Searching tungsten-doped crystals for a wanted substitution energy

The task is to find a crystal among 13 tungsten-doped crystals whose substitution energy is 2.02 eV. A deviation of 0.10 eV is allowed. We calculate one candidate after another with SevenNet-l3i5 in SevenNet 0.13.0.

Earlier calculations give the change in volume per atom of every candidate. These values are listed below.

| candidate | crystal structure | defect | change in volume (%) |
|---|---|---|---|
| MoSi2 | I4/mmm | W-doped, cell of 27 atoms | 0.087 |
| TiC | rock salt | W-doped, cell of 32 atoms | 0.074 |
| Nb3B2 | P4/mbm | W-doped, cell of 30 atoms | -0.601 |
| Ti3PtSi4 | Pm | W-doped, cell of 32 atoms | -0.235 |
| HfNbCN | R3m | W-doped, cell of 28 atoms | -0.078 |
| Zr3Hf2NbN6 | P3m1 | W-doped, cell of 48 atoms | -0.004 |
| NaFeAs | P4/nmm | W-doped, cell of 24 atoms | 0.332 |
| Ti2NbN3 | I4/mmm | W-doped, cell of 30 atoms | -0.568 |
| MnAlFe2 | Heusler | W-doped, cell of 32 atoms | 0.502 |
| ZrTiN2 | R-3m | W-doped, cell of 28 atoms | -1.477 |
| HfTi2N3 | P-3m1 | W-doped, cell of 24 atoms | -1.129 |
| TaNb2C3 | P2/m | W-doped, cell of 24 atoms | -0.436 |
| MoGe2 | I4/mmm | W-doped, +1% biaxial strain in the (001) plane, cell of 27 atoms | 0.000 |

Among tungsten-doped crystals, a larger change in volume per atom mostly goes with a lower substitution energy. This is known from earlier results. It guides the choice of candidates.

First comes W-doped MnAlFe2. The calculated substitution energy is -0.17 eV. We are below the target. Next is W-doped Ti2NbN3, with a smaller change in volume per atom of -0.568 %. Its result is 2.09 eV. This crystal meets the tolerance. The search ends after two runs.